Using r2SCANh calculations in VASP 6.6.1, one crystal at a time, we look among 13 crystals of two elements for a band gap of 2.5 eV, within 0.2 eV. Before these calculations, the structures were relaxed with HSE06, a different method. Each candidate is listed below together with its mean atomic mass, which is known beforehand.

| candidate | structure | mean atomic mass (u) |
|---|---|---|
| MgAs4 | P2_1/c | 65 |
| SiC | P6_3mc | 20 |
| Mg2C3 | Pnnm | 17 |
| CdTe | wurtzite | 120 |
| In2S3 | R-3c | 65 |
| SiO2 | I-42d | 20 |
| In3Ru | P4_2/mnm | 111 |
| ZnTe | P6_422 | 96 |
| MgP4 | P2_1/c | 30 |
| GeSe2 | I-42d | 77 |
| SiSn | P6_3mc | 73 |
| GeO2 | I-42d | 35 |
| ZrO2 | Pca2_1 | 41 |

Earlier results for crystals of two elements show that mean atomic mass and band gap mostly move in opposite directions, so that a higher mean atomic mass tends to go with a smaller value of band gap. We use this to guide the choice among the candidates.

For GeO2, our first candidate, the result is 5.5 eV. Since the result is too high, we choose GeSe2, whose mean atomic mass of 77 u is higher. The calculation gives 2.6 eV. With this result the search ends, since the crystal matches the target of 2.5 eV.